For HfC (rock salt), the biaxial strain in the (110) plane required to bring the electron mean free path at 300 K to 25.12 nm, within 0.10 nm, was established by a series of PBEsol calculations with the unnamed plane-wave code. Only the settings -1, -0.5, 0, +0.5 and +1 % could be sampled in the calculations.

A value of 24.64 nm resulted from the initial run at −0.5 %. A second run at 0 % was made to determine the direction, since the first value was too low. It yielded 24.21 nm. A straight line through the last two runs reaches the target at about −1.06 %. The nearest available setting, −1 %, gave 25.09 nm. Agreement within the tolerance was thereby reached after three runs, and the search was ended.